I wanted to find the pressure at which Ta3AlCo6Ir2 (Cm) has a lattice parameter b of 4.8855 Å, give or take 0.0030 Å, and used PBEsol in VASP to get there. For this I'm restricted to runs at 0, 3, 6 and 12 GPa.

I started at 0 GPa and got 4.9512 Å. At this point the value is too high. Since pressure usually shortens the lattice parameters, I moved to 3 GPa, which gave 4.9338 Å. A straight line through the last two runs reaches the target at about 11.3 GPa. The nearest setting I can use is 12 GPa, which gives 4.8867 Å. That is within the tolerance, so I stopped there.

For reference, this is the full list of runs, in the order they were done.

| pressure (GPa) | b (Å) |
|---|---|
| 0 | 4.9512 |
| 3 | 4.9338 |
| 12 | 4.8867 |